Using VASP 6.6.1 with PBEsol, we search for the biaxial strain in the (0001) plane at which the volume per atom of Si3Ge3N8 (P-6) equals 11.50 Å³ within 0.03 Å³. Calculations can only be run at the following settings: -1.6, -0.8, 0, +0.8 and +1.6 %.

The first run, at 0 %, gives 11.36 Å³. The current value is too low, and stretching a crystal usually gives it more volume. This points towards +1.6 %, where the result is 11.66 Å³.

A linear estimate from the last two runs puts the target at about +0.75 %. The nearest setting we can use is +0.8 %, giving 11.51 Å³. That is within the tolerance, so the search finishes after three runs.